This search fixes the strain along [001] under uniaxial stress for which In5SbP4 (I-4m2) reaches a band gap of 0.354 eV, give or take 0.007 eV. Calculations: r2SCAN, VASP. We can run the calculations only at -1.5, -0.75, 0, +0.75 and +1.5 %.

At 0 % the calculation returns 0.427 eV.
Above target, direction unknown. Second run at +1.5 %: 0.351 eV.
The result falls within the tolerance, and the search ends.